### Search over isotropic strain for a given pressure of Ti (P6/mmm)

The question addressed here is which isotropic strain gives Ti (P6/mmm) a pressure of -11 GPa, to within 1 GPa. Runs are carried out with r2SCAN in the unnamed code. Calculations can be run only at the following settings: -0.45, +1.14, +2.3 and +3.83 %.

A first calculation at +2.3 % returns -7 GPa. It is known that compressing the lattice raises the pressure. With the present value too high, the search therefore moves to +3.83 %, which returns -11 GPa. The target is reached to within tolerance, and the search ends.